Which of 11 crystals that contain titanium has a maximum zone-centre phonon frequency without LO shift of 279 cm⁻¹, within 20 cm⁻¹? We calculate the maximum zone-centre phonon frequency without LO shift one candidate at a time with MACE-MPA-0 in MACE 0.3.16. Each candidate's mean nearest-neighbour distance, taken from earlier calculations, is listed in the table.

| candidate | structure | mean nearest-neighbour distance (Å) |
|---|---|---|
| Ti3NO3 | R-3m | 1.9489 |
| Sr2ZrTiS6 | P4/mmm | 2.6111 |
| TiAlRu | I4mm | 2.6133 |
| TiTaAl2 | P4/mmm | 2.8073 |
| TiWMoSi6 | Fmm2 | 2.5999 |
| Ba2Ti2SO5 | Pmm2 | 2.1080 |
| LuYTi2O6 | P4/mmm | 2.0918 |
| BaTiSe3 | P4mm | 2.6576 |
| TiCo2RuSi8 | Pmm2 | 2.3254 |
| CaTiSO2 | P4/mmm | 2.2061 |
| La3ScTi2O9 | P4/mmm | 2.1478 |

Earlier results show that crystals that contain titanium with a larger mean nearest-neighbour distance mostly have a lower maximum zone-centre phonon frequency without LO shift. The selection follows this trend. The first candidate, TiWMoSi6, gives 387 cm⁻¹. Too high. A larger mean nearest-neighbour distance is needed, so TiTaAl2 (mean nearest-neighbour distance 2.8073 Å) is calculated, giving 284 cm⁻¹. This crystal is the one sought, and the search ends.